The question is which share of In replaced by Pb brings the distance to the site's neighbours of InN (wurtzite) to 2.3166 Å, within 0.0060 Å. Each run uses PBE in the unnamed plane-wave code. Runs can be made at 0, 5.56, 12.5 and 25 % and at no other settings.

The first run, at 5.56 %, gives 2.2497 Å. Too low so far. With a single run the direction is unknown, so 0 % is tried next: 2.1854 Å. On a straight line through the last two points, the target lies at about 11.3 %. A run at the nearest setting, 12.5 %, gives 2.2762 Å. Right direction, too short a step. The next run, at 25 %, gives 2.3129 Å. The result lies within tolerance, and the search is complete after four runs.